# Crystals that contain zinc screened for a given formation energy

Among 17 crystals that contain zinc, we looked for a crystal with a formation energy of −1.22 eV/atom, within 0.09 eV/atom. Each candidate was calculated separately with PBEsol in VASP.

The following table lists the mean atomic mass, already known for each candidate.

```json
[
  {"candidate": "La2ZrZnO6", "structure": "Fm-3m", "mean atomic mass (u)": 53.04},
  {"candidate": "Zn4HgSe2S3", "structure": "R3m", "mean atomic mass (u)": 71.62},
  {"candidate": "ZnCd2HgTe4", "structure": "Pm", "mean atomic mass (u)": 125.15},
  {"candidate": "CaZn2BiAs", "structure": "P3m1", "mean atomic mass (u)": 90.95},
  {"candidate": "MgZn3S4", "structure": "P-43m", "mean atomic mass (u)": 43.59},
  {"candidate": "TbZn2Ge", "structure": "Heusler", "mean atomic mass (u)": 90.58},
  {"candidate": "CaZn3O4", "structure": "Amm2", "mean atomic mass (u)": 37.53},
  {"candidate": "Zn4Te2SeS", "structure": "Cm", "mean atomic mass (u)": 78.47},
  {"candidate": "Mg3Zn3TeSe5", "structure": "P31m", "mean atomic mass (u)": 65.96},
  {"candidate": "Zn2HgSe3", "structure": "Immm", "mean atomic mass (u)": 94.71},
  {"candidate": "Zn4Te2SeS", "structure": "Amm2", "mean atomic mass (u)": 78.47},
  {"candidate": "Zn3PbS4", "structure": "P3m1", "mean atomic mass (u)": 66.45},
  {"candidate": "ZnCo6P4", "structure": "P-6m2", "mean atomic mass (u)": 49.35},
  {"candidate": "ZnSn5O6", "structure": "Cm", "mean atomic mass (u)": 62.91},
  {"candidate": "Hf3Zn", "structure": "Pmm2", "mean atomic mass (u)": 150.21},
  {"candidate": "HfZn2", "structure": "cubic Laves", "mean atomic mass (u)": 103.08},
  {"candidate": "CaTi2ZnO6", "structure": "P4/mmm", "mean atomic mass (u)": 29.72}
]
```

Previous results for crystals that contain zinc pointed to a higher formation energy in those with a higher mean atomic mass, and this served as the guide for the search.

First, TbZn2Ge was calculated, giving a formation energy of −0.22 eV/atom. Because the last result was too high, La2ZrZnO6, with a lower mean atomic mass of 53.04 u, was calculated next and gave −2.93 eV/atom. Since the value was too low, the next candidate had a higher mean atomic mass. This was Zn4Te2SeS (Cm), with a mean atomic mass of 78.47 u, and it gave −0.52 eV/atom. A straight line through the last two results put the target at a mean atomic mass of about 71.08 u. Of the candidates left, Zn4HgSe2S3 came nearest, at 71.62 u, and it gave −0.61 eV/atom. With the result too high, we chose Mg3Zn3TeSe5, whose mean atomic mass of 65.96 u was lower. Its calculation gave −0.88 eV/atom. That was too high, so a crystal with a lower mean atomic mass came next: ZnSn5O6, whose mean atomic mass was 62.91 u. It gave −1.28 eV/atom. This was the crystal we had been looking for, and the search ended there.